This section searches for the thickness of a film with (110) faces at which RuSi (CsCl type) has a work function of 4.915 eV, within 0.005 eV. The runs use PBEsol in Quantum ESPRESSO 7.5. No values are stored for settings other than 4.1, 6.2, 8.2 and 10.3 Å.

The search opens with a run at 10.3 Å, which gives 5.015 eV. A first run at the edge of the range gave a value that was too high. Because settings remain on one side only, 8.2 Å is tried next. It gives 5.004 eV. The change went the right way and fell short, so the search continues to 6.2 Å, where the result is 4.982 eV. The last step went the right way but not far enough, so the next run goes further, to 4.1 Å. It gives 4.913 eV. That result is close enough to 4.915 eV, and the search stops after four runs.